Searching over the strain along [1-100] under uniaxial stress for a chosen uniaxial stress of SiC (R3m)

At what strain along [1-100] under uniaxial stress does SiC (R3m) get a uniaxial stress of 6.449 GPa, within 0.700 GPa? Calculations with PET-OMAD-S in UPET 0.3.1 answer that. The available runs are at -1.5, -0.75, +0.75 and +1.5 %, and computing at any other setting was not possible.

At −1.5 %, the first calculation comes out at −6.549 GPa. Given that more stretching needs more tensile stress and that the result is too low, +0.75 % is next. That run returned 3.319 GPa. The last two results, joined by a straight line, hit the target at roughly +1.46 %. So next is +1.5 %, giving 6.522 GPa. That is within tolerance of the target, so the search stops here.